Task: find which of 9 crystals of space group I4/mmm has a longitudinal speed of sound of 6.738 km/s, within 0.100 km/s. Longitudinal speed of sound is calculated one candidate at a time with PBEsol in VASP.

The candidates and their mean nearest-neighbour distances, from earlier calculations:

| candidate | mean nearest-neighbour distance (Å) |
|---|---|
| LaRh2Si2 | 2.55 |
| Ti3C2N | 2.12 |
| Zr3TiH8 | 1.97 |
| CaNi2P2 | 2.40 |
| Mg4ZnO5 | 2.10 |
| BaAl4 | 2.84 |
| LuCu2Si2 | 2.45 |
| Pt2Si | 2.46 |
| ThAl8Cu4 | 2.63 |

Earlier results for crystals of space group I4/mmm show that those with a larger mean nearest-neighbour distance mostly have a lower longitudinal speed of sound. This guides the choice of the next candidate.

1. Candidate one, Pt2Si, yields 4.616 km/s.
2. Ti3C2N follows, chosen for its smaller mean nearest-neighbour distance of 2.12 Å. Result: 10.342 km/s.
3. The last two results, joined by a straight line, point to a mean nearest-neighbour distance of about 2.33 Å. Next is CaNi2P2 (2.40 Å): 6.752 km/s.

The target is met within the tolerance, and this crystal ends the search.